Out of 10 crystals of space group Pm that contain nitrogen, one with a bulk modulus of 161.87 GPa is wanted, within 1.00 GPa. The bulk modulus of each candidate is calculated separately, with PET-OMAD-S+D3(BJ) in UPET 0.3.1.

From earlier calculations, the formation energy is already known for each candidate. The values are as follows.

```
candidate   formation energy (eV/atom)
ScAlGa2N4                      -1.1461
YAlGa2N4                       -1.0468
SiGe4SnN8                      -0.3217
ScAl3In4N8                     -0.7593
Si2Ge3SnN8                     -0.5054
AlGa2BiN4                      -0.3991
Si5PbN8                        -0.8226
Si3Ge2SnN8                     -0.6588
TiSiGeN4                       -0.9331
ScAl3B4N8                      -1.1507
```

In earlier results for crystals of space group Pm that contain nitrogen, the formation energy and the bulk modulus mostly move in opposite directions, so that a higher formation energy tends to mean a lower bulk modulus. The candidates are picked with this in mind.

We start with TiSiGeN4, which gives 108.71 GPa.

This is too low, so the next candidate has a lower formation energy: ScAl3B4N8, whose formation energy is -1.1507 eV/atom. It gives 228.50 GPa.

A linear estimate puts the target at a formation energy of about -1.0297 eV/atom. Of the remaining crystals, YAlGa2N4 comes closest with -1.0468 eV/atom, and its calculation gives 162.81 GPa.

This crystal meets the requirement, and the search ends here.